The share of P replaced by As at which the bulk modulus of SnP (rock salt) comes to 73.44 GPa, within 0.30 GPa, is sought. Calculations were performed with PET-OMAD-S in UPET 0.3.1. No settings other than 0, 25, 50, 75 and 100 % were considered in the calculations.

At 0 %, the first run yields 78.05 GPa.

The extreme setting used first gave too high a value. Consequently, only the settings on one side were left to be tried, and the run with 50 % followed, yielding 74.33 GPa.

The direction of the last step was correct, but the step was too small. A run at 100 %, further in the same direction, gives 69.26 GPa.

With the target between the values at 50 % and 100 %, 75 % is chosen next, giving 73.50 GPa.

This value lies within the tolerance, so the search was concluded after four runs.